This section asks what strain along [0001] under uniaxial stress brings the lattice thermal conductivity at 300 K of CdAs2O6 (P-31m) to 10.4 W/(m K). A tolerance of 0.1 W/(m K) applies, and the calculations use PBEsol in VASP. Runs can be carried out at 0, +0.75, +1.5 and +2.25 %, and at no other setting.

A first run at 0 % gives 10.6 W/(m K). The first run used an extreme setting, and its value was too high. Only settings on one side therefore remain. The next run uses +1.5 %. It gives 9.5 W/(m K). Since the target falls between the values at 0 % and +1.5 %, the next setting is +0.75 %. The result is 10.0 W/(m K). A linear interpolation between the results for 0 % and +0.75 % reaches the target of 10.4 W/(m K) at about +0.25 %. That point lies between two available settings. Neither of them meets the tolerance. The closest result is 10.6 W/(m K), for 0 %.